At which biaxial strain in the (110) plane does the volume per atom of Al2Ga3InN6 (P-4m2) reach 11.99 Å³, within 0.02 Å³? Runs with PBE in the unnamed code answer this. Only the settings -2.25, -1.5, -0.75 and 0 % are available for calculation, and no values in between can be run.

At 0 %, the first calculation gives 12.02 Å³. It is known that stretching a crystal usually gives it more volume. Because the current value is too high, the next run used −0.75 % and obtained 11.93 Å³. The search ends without a match. The target of 11.99 Å³ lies between the results for −0.75 % and 0 %, which are adjacent settings, yet both miss the tolerance. Of the two, 0 % comes closest with 12.02 Å³. Linear interpolation puts the target near −0.25 %.